**Finding a crystal with a set volume per atom among crystals of space group P-6m2 that contain antimony**

Which of 11 crystals of space group P-6m2 that contain antimony has a volume per atom of 22.534 Å³, within 0.500 Å³? I calculate the volume per atom one candidate at a time with r2SCAN in VASP.

The mean atomic mass is already known for each candidate, as listed below.

```
candidate	mean atomic mass (u)
InAgSb2	116.6
Sn2SbBr	109.8
Ba2Ag2BiSb	136.9
Mg14AlSb	30.6
Mg14CdSb	35.9
TaSbS2	91.7
Sn2SbI	121.5
Y4Sb2S3	77.3
BaZnGeSb2	103.8
La2BeSb2Te	109.7
MgZnGeSb2	81.2
```

Earlier results for crystals of space group P-6m2 that contain antimony show that those with a higher mean atomic mass mostly have a larger volume per atom. I use this to guide the choice. I start with La2BeSb2Te, which gives 38.991 Å³. Above the target, so the next candidate should have a lower mean atomic mass. Mg14AlSb, at 30.6 u, gives 21.989 Å³. From a straight line through the two latest results, the target lies near a mean atomic mass of 33.1 u. Mg14CdSb, with 35.9 u, is closest and gives 22.204 Å³. This is the crystal I was looking for, so the search ends here.